At which pressure does the lattice parameter c of FeC5O5 (C2/c) reach 8.74 Å, within 0.02 Å? We answer this with rVV10 calculations in the unnamed plane-wave code. The accessible settings are restricted to 0, 1, 2 and 3 GPa.

A first calculation at 0 GPa returns 9.11 Å.

The value obtained so far is too high. It is known that pressure usually shortens the lattice parameters, so the search moves to 2 GPa and obtains 8.74 Å. No further adjustment is required, as this result meets the tolerance.